Which biaxial strain in the (0001) plane gives TiAl2CoNi2 (P3m1) the density we want

At what biaxial strain in the (0001) plane does the density of TiAl2CoNi2 (P3m1) come to 5.957 g/cm³ (within 0.020 g/cm³)? To find out, we ran PBE calculations in GPAW. Only a fixed set of settings is available for runs, namely 0, +1, +2 and +3 %.

The first run, at 0 %, gives 6.175 g/cm³. So far the result is too high. The physics helps here: stretching a crystal usually lowers its density. Following that, we go to +2 %, which gives 6.001 g/cm³.

We are closer but not yet there, so the next run goes further, to +3 %. It gives 5.914 g/cm³. No setting hits the target here. +2 % and +3 % sit next to each other and their results bracket 5.957 g/cm³, yet both miss the tolerance. The nearest one is +3 %, at 5.914 g/cm³, and interpolating linearly between them puts the target at roughly +2.5 %.